The task is to pick from 9 crystals of space group Pm the one whose minimum optical phonon frequency is 117.3 cm⁻¹, to within 3.0 cm⁻¹. Each candidate in turn is calculated with MACE-MPA-0, using MACE 0.3.16. Earlier calculations give the volume per atom of each candidate:

```
candidate    volume per atom (Å³)
InCu3Ag2Sn2                18.768
PtIrSiGe                   15.550
Hf4PtSi3                   17.640
Mg3Cd5O8                   15.001
Ti4Ni4Si3Ge                13.478
Mg2In2HgSi                 22.977
InFeH2O4                    9.573
NiPd2RuSi4                 13.850
CoPd3Si2Ge2                14.698
```

Earlier results on crystals of space group Pm show volume per atom and minimum optical phonon frequency moving in opposite directions in most cases. So a larger volume per atom points to a lower minimum optical phonon frequency. The first calculation, for CoPd3Si2Ge2, gives a minimum optical phonon frequency of 82.8 cm⁻¹. The value is too low. Next comes InFeH2O4, whose volume per atom is smaller, at 9.573 Å³. It gives 119.3 cm⁻¹. The target was 117.3 cm⁻¹, and this crystal meets it. We stop after two runs.